Finding the biaxial strain in the (001) plane that gives HfTi7Si7Ge (Pm) a desired volume per atom

Calculations with PBEsol in Quantum ESPRESSO 7.5 are used to determine the biaxial strain in the (001) plane at which HfTi7Si7Ge (Pm) reaches a volume per atom of 15.3 Å³, allowing a deviation of 0.1 Å³. Calculations are available only at 0, +1.5, +3 and +4.5 %, so the answer can be given only in terms of these settings.

The search begins at 0 %, where the calculation yields 14.9 Å³. It is established that stretching a crystal usually gives it more volume. As the value found up to this point is too low, the search continued at +1.5 %, where the calculation gave 15.3 Å³. This lies within the tolerance of the target, and the search therefore ends here.